# Searching among films with (110) faces for a crystal with a chosen ionisation energy

Target for this search: an ionisation energy of 4.362 eV, within 0.100 eV, among 14 films with (110) faces. Candidates are calculated in turn with PBE in CP2K 2026.2.

From earlier calculations, band gap is already known for each candidate:

| candidate | crystal structure | film | band gap (eV) |
|---|---|---|---|
| BP(110) | zinc blende | 9.5 Å | 0.56 |
| SiC(110) | zinc blende | 10.8 Å, H-capped | 2.02 |
| ZnTe(110) | – | 9 Å, Te at the surface | 1.75 |
| AlSb(110) | zinc blende | 17.6 Å | 0.76 |
| Ge(110) | diamond | 14.3 Å, H-capped | 0.39 |
| YPbPSe(110) | P4/mmm | 8.9 Å | 0.20 |
| CsI(110) | rock salt | 13.9 Å | 3.17 |
| In2Ge2O7(110) | C2/m | 16.0 Å | 1.39 |
| SiGe7(110) | C2/m | 13.0 Å, H-capped | 0.37 |
| Si7Se2S12(110) | – | 14 Å, Se at the surface | 2.13 |
| Y2Si2O7(110) | C2/m | 16.3 Å | 4.28 |
| Al2B5N7(110) | – | 9 Å, Al at the surface | 0.19 |
| ScN(110) | rock salt | 12.8 Å | 0.23 |
| CuInS2(110) | I-42d | 9.9 Å | 0.56 |

Among films with (110) faces, a larger band gap has mostly gone with a higher ionisation energy in earlier results, and the choice here follows this.

1. Starting with CuInS2(110), the calculation gives 5.121 eV.
2. Since the result is above the target, Al2B5N7(110) is chosen next for its smaller band gap of 0.19 eV. Its result is 2.838 eV.
3. Joining the last two results by a straight line gives a band gap of about 0.44 eV. Ge(110), with 0.39 eV, is nearest among those left and yields 4.358 eV.

Being within the tolerance, this crystal concludes the search.